The task is to find, among 12 crystals of 5 elements, one whose formation energy is -2.610 eV/atom within 0.100 eV/atom. Candidates are calculated one by one with PBE, using SIESTA 5.4.2.

For every candidate the mean atomic mass is known in advance. The values are given below.

```
candidate              mean atomic mass (u)
AlIn4AuAs5P (Cm)                         91
Al5In3Sb4P2N2 (Cm)                       66
SrCaZrTiO6 (F-43m)                       36
Li2Ag2Sn2Sb3As (Fmm2)                    91
Co4Ni2PtIrSi8 (Cm)                       60
BaZrSnPbO6 (F-43m)                       65
ZnAl3GaCdO8 (P-1)                        33
NaLaTi4Pb2O12 (P-42m)                    48
NiPd2PtSiGe3 (Pm)                        89
Hf4SiGeSn2O16 (Pmmm)                     55
SrCa3Sc2Ru2O12 (R3)                      35
ZrHfCo4Si2Ge2 (Amm2)                     71
```

For crystals of 5 elements, earlier results link a higher mean atomic mass to a higher formation energy in most cases. The choice of the next candidate follows this rule.

For NiPd2PtSiGe3, the first candidate, the calculation gives -0.404 eV/atom. With the last value too high, NaLaTi4Pb2O12 is taken next, as its mean atomic mass (48 u) is lower. The calculation yields -2.719 eV/atom. According to a straight line through the two most recent results, the target corresponds to a mean atomic mass of about 50 u. Of the crystals not yet calculated, Hf4SiGeSn2O16, with 55 u, lies nearest, and it gives -2.549 eV/atom. Since this falls within the tolerance, the search is complete and this crystal is the answer.